**Target distance to the site's neighbours of TiSeS (sheet): scan over share of S replaced by As**

We searched for the share of S replaced by As that brought the distance to the site's neighbours of TiSeS (sheet) to 2.5147 Å, within 0.0050 Å, using PET-MAD-S 1.6 calculations in UPET 0.3.1. Runs were limited to 0, 8.33, 14.29 and 25 %, and the answer was sought among these settings only.

At 8.33 %, the first calculation gave 2.4994 Å. This came out too low, but one run alone did not show the direction, so a second run followed at 0 %, giving 2.4167 Å.

The last step went the wrong way, so the next run was made on the other side, at 25 %. It gave 2.5177 Å. With this result inside the tolerance, the search was complete after three runs.